Finding the pressure at which Cs2InAuBr6 (Fm-3m) reached a chosen lattice parameter a

In this example we wanted to know at which pressure the lattice parameter a of Cs2InAuBr6 (Fm-3m) reached 10.948 Å, within 0.010 Å. We answered this with PBE calculations in GPAW 26.7.0. We restricted ourselves to 0, 0.5, 1 and 2 GPa, because no calculations could be carried out at any other setting.

As a starting point we chose 0 GPa. The result was 11.188 Å. At this point the value was too high. We knew that pressure usually shortens the lattice parameters, so we chose 0.5 GPa as the next setting, on the side that this pointed to. It gave 11.119 Å. Using a linear estimate from the last two runs, we expected the target at about 1.74 GPa. The run at 2 GPa, the nearest available setting, gave 10.947 Å. The value lay within the tolerance, and the search was complete after three runs.